Using PBE+D3(BJ) as run in VASP, calculations are performed for InBi2SbTe6 (R3m) at several values of the biaxial strain in the (0001) plane until its mean nearest-neighbour distance lies within 0.0020 Å of 3.0298 Å. Only the settings -2.4, -1.2, 0, +1.2 and +2.4 % are available for the runs.

As a starting point, a run at 0 % yields 3.0407 Å. So far the value is too high. Since stretching a crystal usually moves its atoms apart, the next setting should lie on the side that corrects this, and -2.4 % was chosen. It gave 3.0190 Å.

A linear estimate from the last two points puts the target at roughly -1.2 %. The next run is therefore made at -1.2 %, the nearest available setting, and gives 3.0297 Å. The value now agrees with the target of 3.0298 Å within the tolerance, and the search is complete after three runs.